# PbTe (rock salt): biaxial strain in the (001) plane needed for a given volume per atom

At which biaxial strain in the (001) plane does the volume per atom of PbTe (rock salt) reach 34.550 Å³, within 0.100 Å³? PBEsol calculations in Quantum ESPRESSO 7.5 answer this. The entries for this crystal cover -2, -1, 0, +1 and +2 % and no other settings.

The search begins at 0 % with a result of 33.325 Å³.

So far the value is too low. It is known that stretching a crystal usually gives it more volume. Accordingly +1 % is tried next and yields 33.969 Å³.

The last two results, joined by a straight line, point to about +1.9 %. At +2 %, the nearest setting, the result is 34.618 Å³.

With this run the target of 34.550 Å³ is reached within the tolerance, after three runs in all.